This search looks for the biaxial strain in the (0001) plane that brings the in-plane stress of NbSeS (R3m) to -1.81 GPa, within 0.40 GPa, using PBE+D3(BJ) in VASP 6.6.1. We can run at -1.6, -0.8, +0.8 and +1.6 %, nothing in between.

A first calculation at +0.8 % yields 1.71 GPa. More stretching needs more tensile stress. With the current value too high, that points to -0.8 %, which gives -1.82 GPa. The search ends with this run, as the result lies within the tolerance. Exactly -1.81 GPa would need about -0.795 %, interpolated between the runs.